Which of 9 crystals of the CsCl type that contain cobalt has an elastic constant C12 of 130.19 GPa, within 5.00 GPa? The elastic constant C12 is calculated with MACE-MPA-0 in MACE 0.3.16, one candidate at a time.

Each candidate's formation energy, as found in earlier calculations, appears in the table below.

| candidate | formation energy (eV/atom) |
|---|---|
| CoSi | -0.4370 |
| AlCo | -0.6073 |
| GaCo | -0.2938 |
| MnCo | -0.0613 |
| HfCo | -0.3914 |
| NbCo | -0.0001 |
| FeCo | -0.0626 |
| CoMo | 0.2814 |
| TiCo | -0.3852 |

The search is guided by a trend seen in earlier results for crystals of the CsCl type that contain cobalt: where the formation energy is higher, the elastic constant C12 is mostly higher as well.

The calculation for FeCo comes first and yields 162.38 GPa. The value is too high. With a lower formation energy of -0.2938 eV/atom, GaCo is next and gives 146.10 GPa. The last two results, joined by a straight line, call for a formation energy near -0.5197 eV/atom. Among those left, CoSi (-0.4370 eV/atom) is closest. It gives 246.39 GPa. The rule of thumb fails for CoSi, whose result moved away from the target. The formation energy does not settle the matter alone. To lower the result, a crystal with a lower formation energy is taken: AlCo (-0.6073 eV/atom). Its result is 130.82 GPa. This is the crystal that was looked for, and the search stops here.